Target: uniaxial stress of TaAl10W (P312) equal to 4.4 GPa (tolerance 0.5 GPa). Varied: strain along [11-20] under uniaxial stress. Method: PBE, VASP. The data set contains runs at -2.4, -1.2, +1.2 and +2.4 % and at no other settings.

The search starts at −2.4 %, which gives −4.7 GPa. Value so far: too low. Physically, more stretching needs more tensile stress. The search therefore moves to +1.2 %, with the result 2.2 GPa. Fitting a straight line to the last two results puts the target near +2.3 %. The run at +2.4 %, the closest available setting, gives 4.3 GPa. This value meets the target within the tolerance, and the search is finished after three runs.